Here we search for the biaxial strain in the (001) plane that gives W (bcc) an in-plane stress of 9.461 GPa, within 2.000 GPa, using PBEsol in the unnamed code. The choice is limited to -3, -1.5, +1.5 and +3 %, the only settings at which runs can be made.

We start at −3 % and get −19.932 GPa.
The value is too low. Since more stretching needs more tensile stress, the next setting to try is +1.5 %, which gives 8.231 GPa.
That is close enough to 9.461 GPa, so we stop.